At which pressure does the change in volume per atom of Al2GaAs2P (P3m1) come to -1.84 % within 0.20 %? This was determined from a series of PBEsol calculations performed with Quantum ESPRESSO. Runs are available at 1.5, 3, 4.5 and 6 GPa and at no other settings.

A calculation at 3 GPa gives a value of -3.53 %. As the result lies below the target and one point alone does not show which way to proceed, we tried 6 GPa next, obtaining -6.52 %. A linear estimate based on the last two points places the target near 1.3 GPa. We therefore ran at 1.5 GPa, the closest setting available, and obtained -1.84 %. The search therefore ends at 1.5 GPa, with -1.84 %, after three runs.